**The band gap of crystals of two elements and the search for a set value**

Goal: a band gap of 2.3 eV, within 0.1 eV. Candidates: 8 crystals of two elements. Method: mTASK in VASP, one candidate per run. These calculations start from structures relaxed with HSE06+D3.

Each candidate has a known mean atomic mass, as follows:

| candidate | structure | mean atomic mass (u) |
|---|---|---|
| P2Se3 | P2_1/c | 59.8 |
| CS2 | rutile | 25.4 |
| CO2 | Pbcn | 14.7 |
| WS2 | R3m | 82.7 |
| GeI3 | R-3 | 113.3 |
| GeCl3 | R-3 | 44.7 |
| NiO2 | CdI2 type | 30.2 |
| Se2C | P4_2/mnm | 56.7 |

Earlier results for crystals of two elements give a useful rule. A higher mean atomic mass mostly comes with a smaller band gap. So the mean atomic mass guides the choice.

1. For GeCl3, the first candidate, the band gap is 5.1 eV.
2. Too high. We move to a higher mean atomic mass and pick WS2, whose mean atomic mass is 82.7 u. This gives 1.6 eV.
3. This is too low. So the next crystal should have a lower mean atomic mass. We take P2Se3, with mean atomic mass 59.8 u. It gives 3.0 eV.

Result: no match. By the search rule and the data so far, the mean atomic mass should lie between 59.8 u and 82.7 u. The remaining candidates all fall outside this range. Closest result: WS2, with 1.6 eV.